### Screening of crystals that contain indium for minimum direct gap

Which of 10 crystals that contain indium has a minimum direct gap of 1.492 eV, within 0.050 eV? The minimum direct gap is calculated for one candidate at a time with PBEsol in the unnamed code. From earlier calculations, the candidates have the following formation energies.

```
candidate             formation energy (eV/atom)
ScAlInN3 (P3m1)                           -0.978
Al5In3As8 (Cm)                            -0.335
Al2In4As3P3 (Cm)                          -0.288
Al2In3As2P3 (R3m)                         -0.296
AlGaIn2AsP3 (Cm)                          -0.316
NaLiIn2Se4 (C222_1)                       -0.766
Y3ScAl4In4N12 (P3m1)                      -0.866
Y2Sc2InN5 (C2/m)                          -1.481
AlIn4As3P2 (I-4m2)                        -0.240
AlGa4InAs6 (R3)                           -0.297
```

Among crystals that contain indium, a higher formation energy has mostly gone with a smaller minimum direct gap in earlier results. The choice of candidates follows this rule. Y3ScAl4In4N12 is taken first and gives 1.687 eV. The value is too high. NaLiIn2Se4 is calculated next, because its formation energy of -0.766 eV/atom is higher. The result is 1.464 eV. It is thus the crystal sought, found after two runs.